The task was to find the strain along [111] under uniaxial stress that brought the transverse strain of Al3Co (Cu3Au type) to 0.33 %, within 0.07 %. Each run was a PBEsol calculation done in VASP. We could only run calculations at -2.4, -1.2, +1.2 and +2.4 %, so we limited the search to these settings.

We began with a run at +1.2 %, which gave -0.33 %. We were too low at this stage. Since a crystal that is stretched in one direction usually shrinks across it, we moved to -2.4 %, on the side that should correct this. That run gave 0.68 %. A straight line through the last two runs reached the target at about -1.2 %. The nearest setting available was -1.2 %, which gave 0.34 %. Since this was close enough to the target of 0.33 %, no further runs were needed.